### Lattice thermal conductivity at 300 K of NaLi2Sb (Heusler) as a function of pressure

Which pressure gives NaLi2Sb (Heusler) a lattice thermal conductivity at 300 K of 6.3 W/(m K), within 0.3 W/(m K)? Runs with PBEsol in GPAW 26.7.0 settle it. Runs are possible only at the following settings: 0, 2.5, 5 and 7.5 GPa.

First run: 0 GPa, result 3.6 W/(m K). Starting at the extreme setting left a value that is too low. Every remaining setting lies on one side. The next run uses 2.5 GPa and gives 5.4 W/(m K). The direction holds, so the next run continues to 5 GPa. It gives 7.0 W/(m K). Between 2.5 GPa and 5 GPa the result crosses 6.3 W/(m K), yet neither setting lands within the tolerance. No setting in between is available. The nearest result is 7.0 W/(m K), from 5 GPa. Interpolating linearly gives about 3.9 GPa.